I want to find the biaxial strain in the (111) plane at which KSrHfBiO6 (F-43m) has a strain normal to the plane of -0.565 %, within 0.100 %. For this, I run PET-OMat-S+D3(BJ) calculations in UPET 0.3.1. My calculations are restricted to the settings -1.5, -0.75, +0.75 and +1.5 %, so I cannot evaluate any value in between.

My first calculation is at -1.5 %, with a result of 1.334 %. The result so far is too high. Since a crystal that is stretched in a plane usually gets thinner across it, I move to -0.75 %, which gives 0.641 %. A straight line through the last two runs reaches the target at about +0.56 %. The nearest available setting is +0.75 %, which gives -0.598 %. That meets the target of -0.565 % within the tolerance, and the search ends after three runs.